Here we want to know what pressure brings the lattice parameter c of Ta2Co3Mo3 (Amm2) to 10.04 Å, within a tolerance of 0.01 Å. Each step is a calculation with PBE using SIESTA. For this question, the allowed settings are 0, 2.5, 5, 7.5 and 10 GPa. A run at any other setting is not possible.

At 0 GPa, the first run comes out at 10.17 Å.

So far the value is too high. Since pressure usually shortens the lattice parameters, the next setting should lie on the side this points to, so we try 5 GPa. It gives 10.08 Å.

Using a straight line through the two latest results, the estimate is about 7.2 GPa. The closest setting we can use is 7.5 GPa, and it yields 10.04 Å.

We are now within the tolerance, which ends the search after three runs.